Strain along the line at right angles to a shortest lattice vector under uniaxial stress required for a target mean nearest-neighbour distance in BiSb3Te4Se2 (single layer)

The aim was a mean nearest-neighbour distance of 2.9665 Å for BiSb3Te4Se2 (single layer), with a tolerance of 0.0004 Å, reached by varying the strain along the line at right angles to a shortest lattice vector under uniaxial stress. All runs were done in VASP at the PBEsol level. Runs were available for -0.8, 0, +0.8 and +1.6 %, and only for these.

A first run was made at 0 %. It gave 2.9694 Å. The result up to this point was too high, and stretching a crystal usually moves its atoms apart. The search accordingly moved to −0.8 %, where the value was 2.9663 Å. The search ended here, since the result was within the tolerance. By interpolating between the runs, the setting for exactly 2.9665 Å was estimated at about −0.748 %.